# Finding the biaxial strain in the (100) plane that gives YScInN3 (I4mm) a target density

We look for the biaxial strain in the (100) plane at which YScInN3 (I4mm) has a density of 6.138 g/cm³, within 0.020 g/cm³, and run PET-OMAD-S calculations in UPET to find it. For this question, the data set offers runs at -2, -1, 0, +1 and +2 % and nowhere else.

At 0 %, the first calculation yields 6.316 g/cm³. The value so far is too high. Since stretching a crystal usually lowers its density, the search moves to +1 %, which gives 6.229 g/cm³. A straight line through the last two runs reaches the target at about +2.0 %. The nearest available setting is +2 %, which gives 6.135 g/cm³. The target, 6.138 g/cm³, is reached within the tolerance, and the search stops.